At which pressure does Zr2TiSe5S (Cm) attain a lattice parameter a of 13.1609 Å, to within 0.0200 Å? This was determined from PBE+D3(BJ) calculations performed with VASP 6.6.1. Calculations are available only at the following settings: 0, 1, 2 and 4 GPa.

We began at 0 GPa, which yields 13.4679 Å.

It is known that pressure usually shortens the lattice parameters. As the value so far was too high, the search moved to 1 GPa, where the result was 13.2961 Å.

From a linear estimate based on the last two runs, the target should be reached near 1.8 GPa. The run at 2 GPa, the nearest available setting, gives 13.1678 Å.

The tolerance is thus satisfied, and the search terminates after three runs.